## Search for the share of Ga replaced by In that sets the mean nearest-neighbour distance of AlGa3O6 (Cm)

The aim is to find the share of Ga replaced by In at which AlGa3O6 (Cm) has a mean nearest-neighbour distance of 1.900 Å, within 0.007 Å. The mean nearest-neighbour distance is calculated with PBE in VASP 6.6.1. The available settings are limited to 0, 33.3, 66.7 and 100 %.

The first run, at 0 %, gives 1.878 Å. With the extreme setting already giving too low a value, only settings in one direction are left to test. Next is 33.3 %, with a result of 1.902 Å. With this result inside the tolerance, the search is complete after two runs. An exact value of 1.900 Å corresponds, by interpolation between the runs, to about 30.5 %.